Target: a mean nearest-neighbour distance of 2.380 Å (within 0.001 Å) for Ga2SeS (P-6m2). The strain along [11-20] under uniaxial stress is varied and each setting is calculated with PET-MAD-S 1.6+D3(BJ) in UPET. Calculations are available only at -2.4, -1.6, -0.8 and 0 %.

A first calculation at 0 % yields 2.394 Å.

The last result is too high. As stretching a crystal usually moves its atoms apart, the next candidate is -0.8 %, whose run gives 2.389 Å.

The last two results, joined by a straight line, point to about -2.24 %. At -2.4 %, the nearest setting, the result is 2.379 Å.

The result lies within the tolerance, and the search stops here.

The table below gives every run in the order it was made.

```
strain (%),mean nearest-neighbour distance (Å)
0,2.394
-0.8,2.389
-2.4,2.379
```